Which of 11 films that contain potassium has a minimum direct gap of 1.9 eV, to within 0.2 eV? To answer this, candidates are calculated one after another with r2SCAN, using the unnamed code.

For each candidate, the mean nearest-neighbour distance has been determined in earlier calculations. These values are as follows.

| candidate | crystal structure | film | mean nearest-neighbour distance (Å) |
|---|---|---|---|
| K2Ge2Pb2O7(10-10) | P-3 | 15.0 Å | 1.96 |
| KBiS2(11-20) | R-3m | 6.1 Å | 2.86 |
| Cs3K2AgSb2(11-20) | R-3m | 9.3 Å | 3.23 |
| KCaCO3F(11-20) | P-6m2 | 12.9 Å | 1.76 |
| KAlClF3(100) | – | 7 Å, Cl at the surface | 1.94 |
| KYF4(11-20) | – | 8 Å, K at the surface | 2.25 |
| KClO3(11-20) | R3m | 17.1 Å | 1.76 |
| KAgSb2S4(100) | C2 | 13.6 Å | 2.54 |
| K2O(110) | antifluorite | 9.0 Å | 2.65 |
| KLaTi2O6(100) | I-42m | 5.5 Å | 1.97 |
| KBrO3(11-20) | R3m | 11.8 Å | 1.88 |

The choice among the candidates draws on earlier results for films that contain potassium, in which those with a larger mean nearest-neighbour distance mostly have a smaller minimum direct gap.

The first candidate is KYF4(11-20), whose minimum direct gap comes out as 7.2 eV. Because the result is too high, a candidate with a larger mean nearest-neighbour distance followed, namely Cs3K2AgSb2(11-20) with 3.23 Å. The calculated value is 0.6 eV. Since the value falls short of the target, the next candidate was chosen with a smaller mean nearest-neighbour distance. This is KBiS2(11-20), at 2.86 Å, and the result was 1.0 eV. The result lies below the target. Accordingly, K2O(110) was selected, whose mean nearest-neighbour distance of 2.65 Å is smaller. Its calculation yielded 1.5 eV. Joining the last two results by a straight line gives a mean nearest-neighbour distance of about 2.48 Å for the target. Among those left, KAgSb2S4(100) (2.54 Å) is nearest, and its result was 1.8 eV. This crystal meets the requirement, and the search is accordingly closed.